Using PBEsol in GPAW 26.7.0, we look for the strain along [001] under uniaxial stress that brings the c-axis lattice thermal conductivity at 300 K of AlP (zinc blende) to 84.27 W/(m K), within 0.20 W/(m K). Keep in mind, though, that runs are possible at -2, -1, +1 and +2 % and nowhere in between.

First we try -2 %. That gives 83.10 W/(m K).

An extreme setting was tried first, and its value is too low. The search therefore moves to the remaining side, starting with -1 %, which yields 84.36 W/(m K).

This lands close enough to 84.27 W/(m K), so we are done after two runs.

For exactly 84.27 W/(m K), interpolation between the runs gives about -1.07 %.